Which pressure gives RuSn2 (I4/mcm) a volume per atom of 18.1 Å³, within 0.1 Å³? Runs with PBEsol in VASP are carried out until this is settled. Runs are available at 0, 5, 10, 15 and 20 GPa and at no other settings.

We begin at 5 GPa and obtain 18.6 Å³.

It is known that pressure lowers the volume per atom. With the present value too high, the search therefore continues with 10 GPa, and the result is 18.1 Å³. With this value the target of 18.1 Å³ is met within the tolerance, and the search is finished.